At what thickness of a film with (11-20) faces does the mean nearest-neighbour distance of CdO (wurtzite) reach 2.097 Å, to within 0.003 Å? We answer this with calculations using PBEsol in VASP. Only the settings 3.6, 5.4, 7.2 and 9.1 Å are open to calculation, so the search proceeds over this list alone.

A first calculation at 7.2 Å yields 2.136 Å. That lies too high, but with only one result we cannot yet tell which way to move. A second run at 9.1 Å gives 2.150 Å. That moved away from the target, so the next run is at 5.4 Å, on the opposite side, and yields 2.129 Å. We are closer but not yet there, so we continue in the same direction to 3.6 Å, where we find 2.097 Å. The result lies within the tolerance, and the search for 2.097 Å is complete after four runs.